We look for the biaxial strain in the (0001) plane at which the density of ScTe (NiAs type) reaches 5.72 g/cm³, within 0.01 g/cm³, and answer this with AM05 calculations in VASP. We restrict the search to 0, +1, +2 and +3 %, since the setup allows runs at these settings only.

The first run, at 0 %, gives 5.82 g/cm³. The current value is too high, and stretching a crystal usually lowers its density. The next run therefore uses +1 % and returns 5.76 g/cm³.

Drawing a straight line through the last two results, we expect the target at about +1.7 %. The closest setting we can use is +2 %, which gives 5.72 g/cm³. This falls within the tolerance, which completes the search in three runs.